The question for Ni3Pd2RuSi3 (Amm2) is which biaxial strain in the (001) plane puts its volume per atom at 12.16 Å³, allowing 0.02 Å³ either way. We find out with PBEsol calculations in VASP. The settings available for the runs were -1.5, 0, +1.5 and +3 %, and no others.

At +1.5 %, the first calculation gives 12.31 Å³. The value so far is too high. Since stretching a crystal usually gives it more volume, the next setting should lie on the side that corrects this, so we try 0 %, which gives 12.16 Å³. Since the result now agrees with the target within the tolerance, no further runs are needed.